Suppose we need the minimum direct gap of C (diamond) to be 6.871 eV, within 0.040 eV. We find the strain along [001] under uniaxial stress that achieves this by calculating with non-SCC DFTB in DFTB+ 25.1 at one setting after another. The calculations can only be run at the following settings: 0, +1.5, +3 and +4.5 %.

At 0 %, the starting point, the calculation yields 7.756 eV. We started at the edge of the range of settings. That result was too high, which left only the settings on one side as candidates. Of these, +1.5 % came next, with a result of 7.450 eV. Assuming the result changes linearly through the last two runs, the target lies at about +4.3 %. Using the nearest possible setting, +4.5 %, we obtain 6.875 eV. The result at +4.5 %, 6.875 eV, is within the tolerance, so we stop here.